Dependence of the volume per atom of MgCdS2 (P3m1) on share of S replaced by Se

This section determines the share of S replaced by Se at which the volume per atom of MgCdS2 (P3m1) reaches 25.853 Å³, within 0.400 Å³, using PBE calculations in VASP 6.6.1. Runs can be carried out at 0, 16.7, 66.7, 83.3 and 100 %, and at no other setting.

A first calculation at 66.7 % yields 27.012 Å³. The value is above the target, but one result cannot show how the setting should change. A second run at 0 % gives 24.555 Å³. Following a straight line through the two latest results leads to about 35 %. The nearest setting, 16.7 %, produces 25.132 Å³. The search concludes without success. The target of 25.853 Å³ lies between the values for the adjacent settings 16.7 % and 66.7 %, and both miss it by more than the tolerance. The closer value, 25.132 Å³, belongs to 16.7 %. A linear estimate puts the required setting at about 36 %.